Worked exercise: finding the pressure that gives Lu2Si2O7 (C2/m) a chosen density

Exercise: find the pressure for which the density of Lu2Si2O7 (C2/m) equals 6.23 g/cm³ to within 0.03 g/cm³. We use r2SCAN, as implemented in the unnamed code. Only the settings 0, 4, 8, 12 and 16 GPa are available for the calculations.

The first run is at 4 GPa. It gives 6.39 g/cm³.

The value so far is too high. We know that pressure raises the density. This tells us which side to search. The next setting is 0 GPa, and it gives 6.24 g/cm³.

The tolerance is met. The search took two runs.